The aim was to find the strain along [010] under uniaxial stress at which the mean nearest-neighbour distance of AlIn6BP6N2 (Imm2) reached 2.1845 Å, within 0.0004 Å. This was answered with PBE calculations in the unnamed code. The set of settings was fixed in advance at 0, +0.75, +1.5 and +2.25 %, so runs could be made at these values only.

The search began at 0 %, which gave 2.1788 Å.

The next setting, +1.5 %, was chosen on the side indicated by the fact that stretching a crystal usually moves its atoms apart, as the value so far was too low. It gave 2.1843 Å. With 2.1843 Å at +1.5 %, the target was reached. In all, two runs were made.